# Crystals of space group P1 that contain nitrogen screened for a given shear modulus

The task was to find which of 8 crystals of space group P1 that contain nitrogen had a shear modulus of 96.81 GPa, within 2.00 GPa. The shear modulus was calculated with SevenNet-l3i5+D3(BJ) in SevenNet 0.13.0 for one candidate at a time. We started from the volume per atom of the candidates, which earlier calculations had already provided, as given below.

| candidate | volume per atom (Å³) |
|---|---|
| ZrSi4GeN8 | 10.738 |
| Si11GeN16 | 10.624 |
| Ta6NbSbN8O8 | 13.661 |
| HfTiSi2N4O2 | 13.416 |
| Mg4Si3GeN8 | 10.891 |
| Mg4SiGe3N8 | 11.508 |
| HfSi2PbN4O2 | 14.230 |
| ZrHfSi2N4O2 | 14.116 |

The choice of the next candidate followed earlier results for crystals of space group P1 that contain nitrogen, in which a larger volume per atom was mostly accompanied by a lower shear modulus. Si11GeN16 was taken first, and its shear modulus came out at 124.02 GPa. With the result too high, we chose Mg4SiGe3N8, whose volume per atom of 11.508 Å³ was larger. Its calculation gave 85.88 GPa. From the last two results, a linear estimate pointed to a volume per atom of about 11.255 Å³. Among the remaining candidates, Mg4Si3GeN8 was closest, with 10.891 Å³, and its result was 96.90 GPa. That result matched 96.81 GPa within the tolerance, so the search stopped after three runs.